Our question concerns ZrHfTiN3 (P3m1): what thickness of a film with (11-20) faces brings its density of states near the Fermi level to 0.487 states/eV per atom, give or take 0.002 states/eV per atom? To find out, we run r2SCAN calculations in VASP. The set of possible settings is fixed: runs can be made at 4.7, 6.3, 7.8 and 9.4 Å, but not at any other value.

As a starting point we take 7.8 Å, and the result is 0.481 states/eV per atom. Because the result is too low and a single run says nothing about the direction, we add a run at 6.3 Å. The result is 0.487 states/eV per atom. This lies within the tolerance of the target, so the search ends here.